**Finding the biaxial strain in the (0001) plane that sets the maximum zone-centre phonon frequency without LO shift of ZnS (R3m)**

This search looks for the biaxial strain in the (0001) plane at which ZnS (R3m) has a maximum zone-centre phonon frequency without LO shift of 341.6 cm⁻¹, within 0.5 cm⁻¹. Each run uses PBEsol in the unnamed code. Runs are available only at -0.8, 0, +0.8 and +1.6 %.

The first run, at 0 %, gives 337.9 cm⁻¹. This is too low. One run does not show which way to go, so a second run is made at -0.8 %. It gives 341.7 cm⁻¹. No further runs are needed. The tolerance is met. Between the runs, interpolation gives about -0.779 % for exactly 341.6 cm⁻¹.